**Adjusting the biaxial strain in the (0001) plane to obtain a chosen mean nearest-neighbour distance for Al2GaInP4 (P3m1)**

To find the biaxial strain in the (0001) plane at which Al2GaInP4 (P3m1) has a mean nearest-neighbour distance of 2.414 Å, within 0.001 Å, a series of PET-OMat-S calculations was run in UPET. Only the settings -1.5, 0, +1.5 and +3 % were available for the runs.

The first run, at 0 %, gives 2.406 Å. At this point the result is too low. It is known that stretching a crystal usually moves its atoms apart. This points the search toward +3 %, where the value is 2.422 Å. According to a straight line through the previous two runs, the target lies at about +1.5 %. At +1.5 %, the setting closest to this, the calculation gives 2.414 Å. The value is close enough to the target, and the search ends after three runs.